Calculations with PBEsol in GPAW are used to determine the share of Pb replaced by Zn at which Pb (fcc) reaches a mean nearest-neighbour distance of 2.707 Å, allowing a deviation of 0.040 Å. Calculations are available only at 0, 25, 75 and 100 %, so the answer can be given only in terms of these settings.

Starting at 75 %, the first run returns 2.986 Å.

This is too high, and a single run does not show in which direction the setting should move, so a second run is made at 25 %, giving 3.356 Å.

The last step went the wrong way, so the next run is made on the other side, at 100 %, giving 2.714 Å.

Since this agrees with the target of 2.707 Å within the tolerance, no further runs are needed.